We search among 12 crystals of four elements for one with a band gap of 0.49 eV within 0.08 eV, computing one candidate at a time with r2SCAN+D3(BJ) in VASP. The structures come from a prior relaxation with PBEsol. We start from the mean atomic mass, which is known for all candidates:

| candidate | mean atomic mass (u) |
|---|---|
| AlInCu2O4 (C2/m) | 42 |
| AlIn3Sb2As2 (Fmm2) | 96 |
| Mg2Ag2CO (R3m) | 49 |
| Al3In2As4P (Imm2) | 64 |
| Mg2ZnCdO4 (Amm2) | 36 |
| Ba2Ag2BiP (P-6m2) | 122 |
| Cs2CuSbF6 (P4/mmm) | 57 |
| GaInCdO4 (R3m) | 52 |
| ZnCu2SiTe4 (I-42m) | 91 |
| ZnGeAsP (P-4) | 61 |
| Na3Li3Br2Cl4 (C2/m) | 33 |
| Al2GaInSe6 (Pm) | 71 |

Among crystals of four elements, a higher mean atomic mass has mostly gone together with a smaller band gap in earlier results, and the search makes use of this.

We begin with Ba2Ag2BiP and find 0.00 eV. The result lies below the target. We move to a lower mean atomic mass and choose AlIn3Sb2As2 (96 u), which yields 0.29 eV. A linear estimate from the last two results places the target near a mean atomic mass of 78 u. We take Al2GaInSe6, the closest remaining candidate at 71 u, and obtain 1.27 eV. A straight line through the last two results puts the target at a mean atomic mass of about 91 u. Among the remaining candidates ZnCu2SiTe4 comes nearest (91 u), and it gives 0.49 eV. The result lies within the tolerance. We take this crystal as the answer and end the search.